The aim is to find, among 15 films with (110) faces, one with a density of states near the Fermi level of 0.542 states/eV per atom to within 0.030 states/eV per atom. Candidates are calculated one after another using PBE in CP2K. Values of the mean nearest-neighbour distance, taken from earlier calculations, are shown for every candidate in the table.

```
candidate	crystal structure	film	mean nearest-neighbour distance (Å)
Ru(110)	fcc	6.7 Å	2.5743
ScAg(110)	CsCl type	7.2 Å	2.9044
ZnNi(110)	P4/mmm	3.8 Å	2.4533
ZrN(110)	rock salt	4.8 Å	2.2367
TiN(110)	rock salt	9.0 Å	2.0518
AlRu(110)	CsCl type	10.5 Å	2.5918
TiRu2W(110)	P4/mmm	10.4 Å	2.6098
AgMo(110)	–	9 Å, Ag at the surface	2.6819
TiNbSi4(110)	F222	6.2 Å	2.4559
Mo(110)	bcc	6.7 Å	2.6771
NbC(110)	zinc blende	5.1 Å	2.0353
Al2NiCu(110)	P4/mmm	10.2 Å	2.4966
TiSi(110)	rock salt	9.0 Å	2.5086
TiV2W(110)	Heusler	8.7 Å	2.5712
Pt2W5Si5Ge3(110)	–	12 Å, Pt at the surface	2.6068
```

For films with (110) faces, earlier results indicate that the density of states near the Fermi level is mostly higher where the mean nearest-neighbour distance is larger. This trend guides the choice.

As a starting point, ScAg(110) is calculated, giving a density of states near the Fermi level of 1.245 states/eV per atom.

Because the last result is too high, TiNbSi4(110) is chosen next for its smaller mean nearest-neighbour distance, 2.4559 Å. It yields 0.594 states/eV per atom.

A linear estimate puts the target at a mean nearest-neighbour distance of about 2.4201 Å. Of the remaining crystals, ZnNi(110) is nearest, at 2.4533 Å, and it yields 0.572 states/eV per atom.

In total three runs were needed to find the crystal that was looked for.